For NiPdRh4S8 (F-43m), the biaxial strain in the (001) plane is sought at which the volume per atom equals 16.57 Å³, with a tolerance of 0.03 Å³. The values are obtained from calculations with PET-OMat-S in UPET. For this purpose, computations are limited to the values -2.4, -1.2, 0, +1.2 and +2.4 %.

The starting point is +1.2 %, which gives 17.12 Å³.
It is known that stretching a crystal usually gives it more volume. As the value at this stage is too high, the search proceeds to −1.2 %, which gives 16.81 Å³.
The last two runs, joined by a straight line, indicate the target at roughly −3.1 %. The closest setting that can be used is −2.4 %, where the result is 16.59 Å³.
The value falls within the accepted tolerance, which brings the search to an end after three runs.

The complete set of runs is given in the table below, in chronological order.

```
strain (%)  volume per atom (Å³)
1.2                        17.12
−1.2                       16.81
−2.4                       16.59
```